The aim of this series is to determine at which strain along [0001] under uniaxial stress the mean nearest-neighbour distance of SiC (R3m) reaches 1.878 Å, within 0.001 Å. Calculations with r2SCAN in the unnamed code are used to answer this. Runs are possible at -2, -1, 0, +1 and +2 % and at no other settings.

The initial run was made at -2 % and produced 1.865 Å. Because stretching a crystal usually moves its atoms apart, a value that is too low indicates which side of the range to pursue. The run at -1 % was chosen on that basis and yields 1.878 Å. The tolerance is met, and the search is accordingly closed.